Searching crystals of four elements for a chosen volume per atom

The goal is a volume per atom of 25.44 Å³, with a tolerance of 0.50 Å³, among 9 crystals of four elements. We work through them one by one with GFN1-xTB calculations in tblite 0.8.0. The mean atomic mass of every candidate is known in advance, so here it is.

| candidate | mean atomic mass (u) |
|---|---|
| Ga2In2SbP3 (Cm) | 73 |
| Al2GaIn2P5 (C2) | 51 |
| Si8GeSn2Pb (Cm) | 62 |
| Ga7Sb2As2P3 (R3m) | 70 |
| AlGa4InAs6 (P3m1) | 73 |
| Al5GaAs5P (Pmm2) | 51 |
| Co6NiPtSi8 (R3) | 52 |
| Ga2In2AsN3 (Pm) | 61 |
| B5SbAs2P2 (Imm2) | 39 |

So for crystals of four elements, the earlier results suggest a rule: when the mean atomic mass is higher, the volume per atom is mostly larger too. We use that to pick candidates.

So we try Ga7Sb2As2P3 first, and the volume per atom is 24.69 Å³. Too low. We go to a higher mean atomic mass and take Ga2In2SbP3, whose mean atomic mass is 73 u. That gives 25.24 Å³. So this crystal is the match, and the search ends after two runs.